For PtSeS (single layer), the task is to locate the share of S replaced by Te that gives a band gap of 2.0 eV, with a tolerance of 0.1 eV. The runs are done with GLLB-SC in GPAW 26.7.0. Before these calculations, the structures were relaxed with a different method, PBEsol. The calculations can only be run at the following settings: 0, 33.3, 66.7 and 100 %.

At 66.7 %, the starting point, the result is 1.7 eV.

Too low, then. To learn which way to go, a second run is made at 33.3 %, and it gives 2.0 eV.

This agrees with the target within the tolerance, which concludes the search.